# Screening crystals that contain mercury by mean nearest-neighbour distance

Target: a mean nearest-neighbour distance of 2.65 Å, within 0.03 Å. Candidates: 8 crystals that contain mercury. Each is calculated in turn with PBEsol, using VASP. Each candidate's mean atomic mass, known in advance, is given below.

| candidate | structure | mean atomic mass (u) |
|---|---|---|
| BaHg | CsCl type | 168.96 |
| Zn2HgO3 | R3 | 63.22 |
| Hg2SiH2O5 | Imm2 | 51.13 |
| Be7HgTe2S6 | P3m1 | 44.45 |
| Mg2HgSe3 | Imm2 | 81.02 |
| Cd4HgTe5 | Cm | 128.82 |
| ZnHgSeS | P3m1 | 94.25 |
| Na2HgSnTe2S2 | Fmm2 | 85.58 |

For crystals that contain mercury, a higher mean atomic mass has mostly gone with a larger mean nearest-neighbour distance in earlier results, and the choice follows this.

1. First candidate: BaHg, with 3.54 Å.
2. The value exceeds the target, so the choice moves to a lower mean atomic mass. ZnHgSeS (94.25 u) gives 2.44 Å.
3. Since the value is too low, the next candidate has a higher mean atomic mass: Cd4HgTe5, with 128.82 u. Result: 2.81 Å.

All three runs are done, and none gives the wanted crystal. By the search rule and the results, its mean atomic mass should be between 94.25 u and 128.82 u, but no untried candidate falls there. The closest result was 2.81 Å, for Cd4HgTe5.